# Which of the films with (10-10) faces has the wanted electron affinity

Using LDA in CP2K, I went through 8 films with (10-10) faces one at a time to find one with an electron affinity of 2.4 eV, allowing 0.1 eV. The crystal structures had been relaxed with PBEsol before these calculations.

Values of band gap for all candidates were available from earlier calculations, as follows:

| candidate | crystal structure | film | band gap (eV) |
|---|---|---|---|
| Zn2SeS(10-10) | P6_3mc | 6.7 Å | 1.696 |
| In6PN5(10-10) | P31m | 5.5 Å | 0.701 |
| GaAs(10-10) | wurtzite | 3.5 Å | 1.659 |
| Ga2InN3(10-10) | – | 8 Å, In at the surface | 0.308 |
| ZnS(10-10) | P6_3mc | 7.7 Å | 0.839 |
| Sc2Al3InN6(10-10) | P31m | 14.8 Å | 2.115 |
| AlGa2N3(10-10) | – | 8 Å, Al at the surface | 1.827 |
| AlInCu2O4(10-10) | P-3m1 | 13.3 Å | 0.328 |

For films with (10-10) faces, a larger band gap had mostly gone with a smaller electron affinity in earlier results. I chose candidates with that in mind.

My first pick was In6PN5(10-10), with a result of 4.8 eV. The result was above the target, so the next candidate needed a larger band gap. I chose Sc2Al3InN6(10-10) (2.115 eV), which gave 2.4 eV. That matched the target of 2.4 eV within the tolerance, which made this crystal the answer.